**Finding the biaxial strain in the (010) plane at which NbReW2S8 (Pmm2) reaches a target density**

Target: a density of 7.177 g/cm³ (tolerance 0.020 g/cm³) for NbReW2S8 (Pmm2), to be reached by adjusting the biaxial strain in the (010) plane. Method r2SCAN+D3(BJ), code VASP. Only the settings -2.4, -1.6, -0.8 and 0 % are available for runs.

At 0 %, the result is 6.960 g/cm³. Stretching a crystal usually lowers its density. With the value too low, -0.8 % is the next setting, and it yields 7.064 g/cm³. The last two results, joined by a straight line, reach the target at about -1.67 %. At -1.6 %, the nearest available setting, the result is 7.169 g/cm³. This matches the target within tolerance. Three runs in total.